The question here is at which biaxial strain in the (001) plane the minimum direct gap of SiO2 (rutile) reaches 7.897 eV, within 0.020 eV. We answer it with G0W0@PBE calculations in VASP 6.6.1. The crystal structures had been relaxed beforehand with PBEsol. The available settings are limited to 0, +0.8, +1.6 and +2.4 %.

Our first try is at 0 %, which gives 8.190 eV. The value from the first run, made at one end of the range of settings, is too high. The remaining candidates all lie on one side of it. Taking +0.8 % next, we get 8.053 eV. A straight line through the last two runs reaches the target at about +1.71 %. The nearest setting available is +1.6 %, which gives 7.909 eV. The result falls within the tolerance, so the search is finished after three runs.

For reference, here are all of these runs again, in the order they were carried out.

```
strain (%)  minimum direct gap (eV)
0                             8.190
0.8                           8.053
1.6                           7.909
```